## Search over share of Sn replaced by Si for a chosen mean nearest-neighbour distance of MgSnN2 (R3m)

We want the share of Sn replaced by Si at which MgSnN2 (R3m) has a mean nearest-neighbour distance of 1.938 Å, to within 0.010 Å. To find it we run r2SCAN in the unnamed plane-wave code at several settings. Runs are possible only at 0, 25, 50, 75 and 100 %.

Our first setting is 75 %. It gives 1.820 Å.

That is too low, and a single run does not tell us which way to go, so we make a second run at 25 %. It gives 1.936 Å. That is within the tolerance, so the search ends here.